### Worked example: which biaxial strain in the (001) plane yields the wanted volume per atom for KCrAs2S7 (C2)

Our target is a volume per atom of 25.3 Å³ for KCrAs2S7 (C2), with a tolerance of 0.1 Å³. The quantity to vary is the biaxial strain in the (001) plane. Calculations are done with PBEsol in VASP. The allowed settings are 0, +0.8, +1.6 and +2.4 %, and no others.

At 0 %, the calculation gives 24.7 Å³. Physics helps here: stretching a crystal usually gives it more volume. The current value is too low. So we move to +1.6 %. Its result is 25.3 Å³. The result agrees with the target 25.3 Å³ within the tolerance. We stop after two runs.